**Adjusting the biaxial strain in the (0001) plane to set the volume per atom of CrSi2 (P6_422)**

The question was at which biaxial strain in the (0001) plane the volume per atom of CrSi2 (P6_422) would reach 11.157 Å³, within 0.020 Å³. Calculations with LDA in CP2K were used to answer it. Only the settings -2.25, -1.5, -0.75 and 0 % were open to calculation.

The search began at 0 %, where the value came out at 11.272 Å³. Because stretching a crystal usually gives it more volume, and the value up to this point was too high, −0.75 % was taken as the next setting. It yielded 11.148 Å³. The result at −0.75 %, 11.148 Å³, was close enough to 11.157 Å³, and the search stopped there. Between the runs, a value of exactly 11.157 Å³ was estimated to lie at about −0.696 %.